Selection of a crystal from crystals of four elements by its effective hole mass

Among 16 crystals of four elements, one with an effective hole mass of 1.381 mₑ is sought. The tolerance is 0.070 mₑ. Calculations use PBEsol in VASP and cover one candidate per run. The band gap of each candidate is known from earlier calculations. The values are listed below.

| candidate | structure | band gap (eV) |
|---|---|---|
| ScAl2InN4 | R-3m | 1.446 |
| Mg2TaMoO6 | R3 | 0.587 |
| TaNbGa2O8 | I-42d | 2.091 |
| BePb3SeS3 | R3m | 0.414 |
| Na2SnPbI6 | P4/mmm | 0.501 |
| ZrSi2GeO8 | Cm | 3.713 |
| Y2Tl2Te3S | Cm | 0.774 |
| MgPb2Se2S | Immm | 0.570 |
| Ti2AlNi2Sb | R3m | 0.487 |
| MgZn2Cd2Te5 | Imm2 | 1.058 |
| Al3InSb2As2 | Pmm2 | 0.373 |
| Mg6P3Br2Cl | R32 | 0.883 |
| CaMgCdSb2 | P3m1 | 0.576 |
| Cs2Tl2Br3Cl3 | Fmm2 | 0.362 |
| Zn6Al3GaO12 | Cm | 1.477 |
| K4BiPCl12 | R-3m | 0.743 |

Earlier results for crystals of four elements show a trend. Those with a larger band gap mostly have a larger effective hole mass. This guides the choice of candidates. The search starts with CaMgCdSb2. The calculated effective hole mass is 0.167 mₑ. The last result is too low. A crystal with a larger band gap is next. This is Zn6Al3GaO12, with a band gap of 1.477 eV. It gives 1.175 mₑ. Since the value is too low, TaNbGa2O8 follows. Its band gap of 2.091 eV is larger. The calculation gives 1.258 mₑ. The result falls short. The search moves to a larger band gap. The candidate is ZrSi2GeO8, at 3.713 eV. The result is 2.615 mₑ. Outcome: no crystal found. Range expected for the band gap: 2.091 eV to 3.713 eV. This range follows from the results so far and the search rule. No untried candidate lies within it. Closest result: 1.258 mₑ, obtained for TaNbGa2O8. Runs made in total: four runs.